**Pressure as a control of the minimum optical phonon frequency in PtSn (NiAs type)**

At which pressure does the minimum optical phonon frequency of PtSn (NiAs type) come to 86.50 cm⁻¹, within 0.50 cm⁻¹? We answer this with PBEsol calculations in VASP 6.6.1. Calculations are available only at 0, 2, 4 and 6 GPa.

Starting at 2 GPa, we obtain 80.22 cm⁻¹. The value is too low. One run cannot indicate the direction, so we add a second run at 4 GPa, which gives 83.42 cm⁻¹.

A straight line through the last two runs reaches the target at about 5.9 GPa. The nearest available setting, 6 GPa, gives 86.43 cm⁻¹. With this, the search for 86.50 cm⁻¹ is complete after three runs.